For KAsO2 (Pbcm), we search for the biaxial strain in the (100) plane that gives a mean nearest-neighbour distance of 1.993 Å, within 0.002 Å, using PBEsol as implemented in VASP 6.6.1. We compute this quantity only at -2, -1, 0, +1 and +2 %.

The search begins at 0 %, which yields 1.978 Å. So far the value is too low. The known trend that stretching a crystal usually moves its atoms apart points toward +2 %, and the run there produces 1.994 Å.

This result lies within the tolerance, and the search ends. Interpolating between the runs places a value of exactly 1.993 Å at about +1.88 %.